I used GFN1-xTB in tblite 0.8.0 to find which of 9 crystals that contain silicon reaches a longitudinal speed of sound of 4.93 km/s. The tolerance was 0.20 km/s, and each run covered one candidate.

Here is the volume per atom of each candidate, taken from earlier calculations.

```json
[
  {"candidate": "SiSn", "structure": "P6_3mc", "volume per atom (Å³)": 27.5},
  {"candidate": "TiSi4GeN8", "structure": "F-43m", "volume per atom (Å³)": 9.3},
  {"candidate": "Si5Ge4Sn3", "structure": "P31m", "volume per atom (Å³)": 25.3},
  {"candidate": "Si5GeSn2", "structure": "Pm", "volume per atom (Å³)": 24.5},
  {"candidate": "Si4Ge2PbC3", "structure": "I-4m2", "volume per atom (Å³)": 16.3},
  {"candidate": "SiGe4Sn3", "structure": "P-43m", "volume per atom (Å³)": 26.7},
  {"candidate": "NbSi3Ge2C2", "structure": "Cm", "volume per atom (Å³)": 15.4},
  {"candidate": "Si3PbC4", "structure": "Pmm2", "volume per atom (Å³)": 12.4},
  {"candidate": "Si3SnC4", "structure": "P-43m", "volume per atom (Å³)": 11.7}
]
```

For crystals that contain silicon, earlier results link the two properties in opposite directions. Those with a larger volume per atom mostly have a lower longitudinal speed of sound. I picked candidates on that basis.

1. Si3PbC4 came first. Its longitudinal speed of sound is 7.62 km/s.
2. That is too high. So the next candidate has a larger volume per atom: Si5GeSn2, at 24.5 Å³. It gives 5.17 km/s.
3. From the last two runs, a linear estimate gives a volume per atom of roughly 25.7 Å³. Si5Ge4Sn3 has 25.3 Å³, the nearest of those left. The result is 4.87 km/s.

That settles it, after three runs in total.